**Finding the pressure at which Si3Ge5 (P3m1) reaches a target density**

In this protocol the pressure is varied until the density of Si3Ge5 (P3m1), calculated with PBEsol in SIESTA 5.4.2, matches 4.31 g/cm³ within 0.01 g/cm³. The setup permits computations at 0, 2, 4 and 6 GPa, and no further settings are included in the series.

We begin at 0 GPa, where the calculation yields 4.21 g/cm³. As the current result is too low and pressure raises the density, the search continues on the side this indicates, with 4 GPa. That run gives 4.42 g/cm³.

The linear estimate from the last two runs places the target at roughly 1.9 GPa, so the next run is made at 2 GPa, the nearest setting available. It gives 4.32 g/cm³. With this value inside the tolerance, the search is complete after three runs.